Matching a chosen minimum direct gap within crystals that contain niobium

Of 12 crystals that contain niobium, one is sought whose minimum direct gap is 1.22 eV, within 0.10 eV. Runs use LDA in SIESTA 5.4.2, one candidate after another. From earlier calculations, the candidates have the following values of formation energy.

| candidate | structure | formation energy (eV/atom) |
|---|---|---|
| NbFeSb | half-Heusler | -0.39 |
| TaNbO5 | I4mm | -2.95 |
| NbAlO4 | C2/m | -3.23 |
| Sc2TaNbO8 | P2 | -3.69 |
| YNbO4 | C2/m | -3.51 |
| Li2MgNb2O7 | I4/mmm | -2.81 |
| Rb2TaNbO6 | Fm-3m | -2.99 |
| Nb2SbAsO8 | P1 | -2.36 |
| LiNbO3 | R-3 | -2.95 |
| Na2TaNbO6 | P4/mmm | -2.97 |
| K2TaNbO6 | P4/mmm | -3.09 |
| Na2TaNbO6 | R3 | -3.07 |

In earlier results for crystals that contain niobium, the minimum direct gap was mostly smaller where the formation energy was higher. This rule, limited to crystals that contain niobium, informs the selection.

Starting with Li2MgNb2O7, the result is 1.96 eV. That is too high, so next comes a crystal with a higher formation energy: Nb2SbAsO8, at -2.36 eV/atom. It gives 1.85 eV. Since the value is too high, NbFeSb is chosen for its higher formation energy of -0.39 eV/atom. Its result is 1.16 eV. This is the crystal in question, and the search ends.